The question is at which biaxial strain in the (001) plane the minimum direct gap of Al2O3 (C2/m) reaches 4.46 eV, within 0.01 eV. I answered it with LDA calculations in Quantum ESPRESSO. For the geometries, I used structures that had already been relaxed with PBE, a different method. Keep in mind that runs are only possible at 0, +0.5, +1 and +1.5 %, so the answer has to be one of those settings.

The first run, at +0.5 %, gives 4.56 eV. The value is above the target, but a single run doesn't show the direction. A second run at +1.5 % gives 4.37 eV. The linear estimate from the last two runs is about +1.03 %. I used the nearest available setting, +1 %, and got 4.46 eV. That's within the tolerance, so the search is done.

The table below gathers every run from the steps above, in chronological order.

```
strain (%)  minimum direct gap (eV)
0.5                            4.56
1.5                            4.37
1                              4.46
```